The task is to find the share of Pb replaced by Ag at which PbO (P4/nmm) has a gap between filled and empty levels of 0.0 eV, within 0.1 eV, using r2SCAN+D3(BJ) in VASP 6.6.1. Calculations are available only at the following settings: 0, 6.25, 12.5 and 25 %.

The search begins at 6.25 %, with a result of 0.7 eV.

The value is too high. With only one run the direction is unknown, so a second run follows at 12.5 %, giving 0.5 eV.

The last two runs, joined by a straight line, meet the target at about 28.1 %. The run at 25 %, the nearest available, gives 0.0 eV.

The value falls inside the tolerance around the target, 0.0 eV, and the search ends.